This section looks for the pressure at which the minimum direct gap of CdAs2O6 (P-31m) comes to 2.414 eV (to within 0.010 eV). The calculations use PBEsol in GPAW 26.7.0. A run may be requested at 0, 1.5, 3 and 6 GPa, but not at any other setting.

The first run, at 0 GPa, gives 2.172 eV. With the first run already at an end of the range and its value too low, there was just one direction left to go. Moving that way to 1.5 GPa gave 2.238 eV. From the last two runs, a linear estimate places the target near 5.5 GPa. The run at 6 GPa, the nearest available, yields 2.420 eV. This is within the tolerance of the target, and the search is complete.